For ZnTe (zinc blende), the share of Zn replaced by Hg is sought at which its volume per atom comes to 27.6 Å³, within 0.3 Å³, by means of TM calculations performed with VASP. Calculations are available only at 0, 25, 50, 75 and 100 %, so the answer can be given only in terms of these settings.

The first setting tried is 25 %, which gives 29.5 Å³.

With the value too high and only one point available, it is unclear which way the setting should move, so a further run is made at 0 %, where the result is 27.8 Å³. Since this agrees with the target of 27.6 Å³ within the tolerance, no further runs are needed.